### Finding the strain along [001] under uniaxial stress at which ZrHfO4 (I4_1/a) reaches a chosen volume per atom

Using SevenNet and SevenNet-l3i5, we look for the strain along [001] under uniaxial stress at which the calculated volume per atom of ZrHfO4 (I4_1/a) equals 11.562 Å³, allowing a deviation of 0.009 Å³. The set of possible settings is fixed: runs can be made at -1, -0.5, 0, +0.5 and +1 %, but not at any other value.

A first run at 0 % gives a value of 11.515 Å³. Our current result is too low, and we know that stretching a crystal usually gives it more volume. This tells us which side of the range to search, and the next run, with +1 %, gives 11.612 Å³.

A linear estimate from the last two runs puts the target at roughly +0.48 %. The nearest setting available is +0.5 %, which gives 11.565 Å³. At +0.5 % the result of 11.565 Å³ lies within the tolerance, and after three runs the search is complete.